Biaxial strain in the (0001) plane required for a target mean nearest-neighbour distance in TaNbC2 (P-6)

At which biaxial strain in the (0001) plane does the mean nearest-neighbour distance of TaNbC2 (P-6) come to 2.1312 Å, within 0.0010 Å? Calculations with PET-MAD-S 1.6 in UPET answer this. Calculations can be run only at the following settings: -2.4, -1.6, -0.8 and 0 %.

At 0 %, the first calculation gives 2.1394 Å. The value so far is too high. Since stretching a crystal usually moves its atoms apart, the next run moves to -0.8 %, which gives 2.1309 Å. With this result inside the tolerance, the search for 2.1312 Å is complete after two runs.